For KCl (rock salt), we look for the strain along [111] under uniaxial stress that brings the transverse strain to -0.335 %, allowing a tolerance of 0.030 %. Each run is a calculation with PBE+D4 in CP2K 2026.2. It is worth stating the constraint explicitly: the only settings available for runs are -1, -0.5, +0.5 and +1 %.

A first run at -0.5 % yields 0.177 %. The value so far is too high. Since a crystal that is stretched in one direction usually shrinks across it, the next setting should lie on the side this indicates, and so we take +1 %, which gives -0.332 %. That lies within the tolerance of the target, so the search ends here.